**Searching crystals that contain gallium for a crystal with the wanted minimum optical phonon frequency**

The task is to find, among 10 crystals that contain gallium, one whose minimum optical phonon frequency is 161 cm⁻¹, within 4 cm⁻¹. I calculate candidates one by one with LDA in GPAW 26.7.0. The bulk modulus of each candidate is known from earlier calculations and appears in the table below.

\begin{tabular}{lrr}
\hline
candidate & structure & bulk modulus (GPa) \\
\hline
GaCu2BSe4 & I-4 & 92 \\
TaGaCu2 & Heusler & 192 \\
VGa & P4/mmm & 178 \\
Ga3InSb4 & P-4m2 & 53 \\
HfGaNi2 & Heusler & 196 \\
AlGa2AsP2 & I-4m2 & 86 \\
GaB2SbAs2 & I-4m2 & 105 \\
GaBP2 & P-4m2 & 124 \\
AlGaSbP & Pmm2 & 71 \\
LaGa2 & P6/mmm & 78 \\
\hline
\end{tabular}

I let earlier results for crystals that contain gallium guide the choice. In those, the minimum optical phonon frequency is mostly higher where the bulk modulus is higher. For VGa, the first candidate, the minimum optical phonon frequency comes out at 182 cm⁻¹. The value is too high. Next is GaB2SbAs2, with a lower bulk modulus of 105 GPa, and it gives 87 cm⁻¹. That is too low, so I take a crystal with a higher bulk modulus next: GaBP2, whose bulk modulus is 124 GPa. It gives 163 cm⁻¹. It falls within the tolerance, so this crystal is the one, found after three runs.